# Finding the right minimum direct gap among crystals of space group Pmn2_1 that contain oxygen

Which of 11 crystals of space group Pmn2_1 that contain oxygen has a minimum direct gap of 0.99 eV, within 0.08 eV? We calculate the minimum direct gap with PBEsol in GPAW, one candidate at a time. From earlier calculations, each candidate has a known formation energy. The table collects them.

| candidate | formation energy (eV/atom) |
|---|---|
| WSnO5 | −1.84 |
| MgCdSn2O6 | −1.79 |
| TiGeO4 | −2.43 |
| YNbO4 | −3.08 |
| LaNbO4 | −2.99 |
| HfSiO4 | −2.96 |
| TiSnO4 | −2.41 |
| SiPbO4 | −1.62 |
| TiSiO4 | −2.87 |
| BaSrO4 | −1.89 |
| GeSnO4 | −1.72 |

Earlier results for crystals of space group Pmn2_1 that contain oxygen link the two properties the opposite way: a higher formation energy mostly comes with a smaller minimum direct gap. This holds for crystals of space group Pmn2_1 that contain oxygen, and we use it to guide the choice. First up is TiSnO4, with a minimum direct gap of 1.84 eV. Too high. The next candidate should have a higher formation energy. We choose BaSrO4, whose formation energy is −1.89 eV/atom, and get 2.86 eV. For BaSrO4, the value went the wrong way. The rule of thumb did not hold here. The formation energy is only part of the story, so we continue. We are above the target. So we look for a higher formation energy. SiPbO4, at −1.62 eV/atom, gives 0.37 eV. The linear estimate from the last two results is a formation energy of about −1.69 eV/atom. GeSnO4, at −1.72 eV/atom, is the nearest one left. Its result is 0.97 eV. So the search ends here, after four runs. This is the crystal we wanted.